Finding the pressure that gives Pd (fcc) a prescribed mean nearest-neighbour distance

The question to be answered is at which pressure the mean nearest-neighbour distance of Pd (fcc) reaches 2.727 Å, within 0.004 Å. It is answered by calculations with MEAM in LAMMPS. Only a limited set of settings is available for the calculations, namely 0, 5, 10 and 20 GPa.

The search is begun at 0 GPa, where 2.750 Å is found. It is known that pressure usually brings the atoms closer together. With the current value too high, the setting is therefore moved to 10 GPa, and 2.709 Å is obtained. A straight-line estimate from the last two runs gives approximately 5.6 GPa. The nearest possible setting, 5 GPa, is taken, and a value of 2.728 Å results. This value is accepted, as it lies within the tolerance of the target.